The aim is to identify the biaxial strain in its plane for which the film height of HfSeO (single layer) equals 2.50 Å to within 0.01 Å. This is addressed by calculations with the chgnet package at the CHGNet 0.3.0+D3(BJ) level. The set of settings for which runs are possible is limited to 0, +0.5, +1 and +2 %.

The search is started at 0 %, which yields 2.52 Å. A value that was too high was obtained at the extreme setting used first, so that only one side of the range was left to be searched. The calculation with +1 % gave 2.48 Å. The last two runs define a straight line that meets the target near +0.50 %. The closest setting that can be used is +0.5 %, which gives 2.50 Å. This result meets the target within the tolerance. The search was accordingly concluded, three runs having been made in all.